# The thickness of a film with (001) faces that gives SrO (rock salt) a chosen band gap

At which thickness of a film with (001) faces does the band gap of SrO (rock salt) reach 2.546 eV? A deviation of 0.008 eV is allowed. The runs use PBE+D4 in CP2K. These calculations used fixed structures. They had been relaxed earlier with PBEsol. The settings at which a calculation may be performed are restricted to 7.7, 10.3, 12.8 and 15.4 Å.

The first run is at 15.4 Å. It gives 2.701 eV. The first value was too high. It came from a setting at the end of the range. Every other setting lies on the same side. We try 10.3 Å and get 2.614 eV. The last step went the right way but not far enough. So the next run is further on, at 7.7 Å. It gives 2.541 eV. The target is 2.546 eV, and this is within the tolerance. We stop here.